For MgIn (P4/mmm), at which strain along [001] under uniaxial stress does the mean nearest-neighbour distance come to 3.2221 Å within 0.0008 Å? This is settled by PBE calculations in CP2K. Runs can only be done at -1.5, -1, -0.5 and 0 %. Nothing in between is available.

At −1.5 % the calculation returns 3.2053 Å. Current result too low. Physically, stretching a crystal usually moves its atoms apart. That points towards −0.5 %, which returns 3.2162 Å. By a linear estimate the target sits at about +0.04 %, so the next run is at the nearest available setting, 0 %. Result: 3.2219 Å. This meets the target of 3.2221 Å to within the tolerance, and the search ends.